Among 12 crystals that contain germanium, we want one with a volume per atom of 14.3 Å³, accepting a deviation of up to 0.6 Å³. The candidates are run one by one with r2SCAN in VASP 6.6.1.

To guide the choice, the table gives the mean atomic mass of every candidate, which we already have.

```
candidate,structure,mean atomic mass (u)
Si2GeN4,Pm,26
Ba4Ge2TeSe4S3,Pm,88
Si5Ge2SnC4,R3,38
GeSn,P-6m2,96
Si8GeSn3,P31m,54
Ti2SiGe3,Cm,57
CdCu2GeS4,I-42m,55
TiPdGe,P-62m,76
GeSnTeS3,P1,69
CoPd3Si2Ge2,Pm,72
Ge3PbTe4,Cm,117
Ge2SnO6,C222,40
```

A useful guide comes from earlier results for crystals that contain germanium: where the mean atomic mass is higher, the volume per atom is mostly larger as well.

The first candidate is Ti2SiGe3, and its volume per atom comes out as 17.7 Å³.

The result is above the target, which points to a crystal with a lower mean atomic mass. Next is Ge2SnO6 (40 u), giving 18.4 Å³.

The result for Ge2SnO6 moved away from the target, against the rule of thumb, so the mean atomic mass is not all that counts. Since the value is too high, we picked Si2GeN4, which has a lower mean atomic mass of 26 u. The result is 11.0 Å³.

From a linear estimate through the last two points, the target corresponds to a mean atomic mass near 32 u. The closest candidate left is Si5Ge2SnC4, at 38 u, which yields 14.3 Å³.

This crystal is the one we were looking for, so the search stops here.